The question addressed here is which biaxial strain in the (010) plane yields a volume per atom of 10.70 Å³ for NbAlO4 (Cmmm), within 0.02 Å³. It is answered by PBE calculations in VASP. The settings accessible to the calculations are restricted to 0, +0.8, +1.6 and +2.4 %.

The search is started at 0 %, which yields 10.57 Å³. The last value was found to be too low. This points to the side of +0.8 %, because stretching a crystal usually gives it more volume, and a value of 10.69 Å³ was obtained with that setting. The target value, 10.70 Å³, is thus reached within the tolerance, and the search was stopped.